Objective: find the pressure at which the volume per atom of Th2BiN2 (I4/mmm) reaches 22.6 Å³ within 0.1 Å³. Each run is an r2SCAN calculation in the unnamed code. Runs are available only at the following settings: 0, 1, 2 and 4 GPa.

At 0 GPa, the calculated value is 23.4 Å³. Because pressure lowers the volume per atom, and the value obtained so far is too high, the search moves to 2 GPa. This run gives 22.8 Å³. Moving further in the same direction, to 4 GPa, gives 22.3 Å³. 2 GPa and 4 GPa are neighbouring settings, and the target of 22.6 Å³ lies between their results. Neither result is within the tolerance. The closer one is obtained with 2 GPa: 22.8 Å³. Linear interpolation between the two results reaches the target at about 2.8 GPa.